Task: find the biaxial strain in the (0001) plane at which the density of states near the Fermi level of Ge7Sn (R3) reaches 0.302 states/eV per atom, within 0.005 states/eV per atom. Calculations with PBE in GPAW 26.7.0 answer this. At 0, +1.2, +2.4 and +3.6 % a run is possible, and at no other setting.

At 0 %, the first result is 0.248 states/eV per atom. Run one took an extreme setting and fell short. Settings on one side are all that is left. Trying +1.2 % gives 0.264 states/eV per atom. Drawing a straight line through the last two results puts the target at about +4.0 %. The run at +3.6 %, the nearest setting, gives 0.341 states/eV per atom. The last two results, joined by a straight line, point to about +2.4 %. At +2.4 %, the closest setting, the value is 0.301 states/eV per atom. Close enough to 0.302 states/eV per atom. The search stops after four runs.